Which of the films that contain gallium has the wanted ionisation energy

Goal: among 12 films that contain gallium, one with an ionisation energy of 4.80 eV, within 0.05 eV. The ionisation energy is calculated per candidate with PBE in VASP. The table below lists the mean nearest-neighbour distance of each candidate from earlier calculations.

```
candidate          crystal structure    film  mean nearest-neighbour distance (Å)
AlGaInP3(010)                     Cm   6.0 Å                                2.391
Ga2AsP(100)                   Pmn2_1   4.0 Å                                2.343
AlGa2As3(010)                   Imm2  18.3 Å                                2.475
InGaZnO4(11-20)                  R3m   8.4 Å                                1.971
Al5GaAs4P2(010)                   Cm   6.0 Å                                2.402
Ga2InSb2P(11-20)                P3m1   6.5 Å                                2.567
GaIn3Sb4(010)                     Cm   6.9 Å                                2.784
GaInSb2(11-20)                   R3m  11.4 Å                                2.729
Al3Ga2AsP4(11-20)                R3m   7.9 Å                                2.362
Al5GaN6(10-10)                  P31m  14.1 Å                                1.874
AlGa2SbP2(100)                 I-4m2   4.1 Å                                2.364
Al3Ga2Sb5(010)                    Cm   6.6 Å                                2.689
```

Earlier results for films that contain gallium show that those with a larger mean nearest-neighbour distance mostly have a lower ionisation energy. This guides the choice of the next candidate.

First we calculate Al5GaN6(10-10): the ionisation energy is 5.84 eV. Since the value is above the target, the next choice is Al5GaAs4P2(010), whose mean nearest-neighbour distance is larger at 2.402 Å. The result is 5.32 eV. This is too high, so the next candidate has a larger mean nearest-neighbour distance: Al3Ga2Sb5(010), with 2.689 Å. It gives 4.78 eV. The search ends with this crystal, which meets the target after three runs.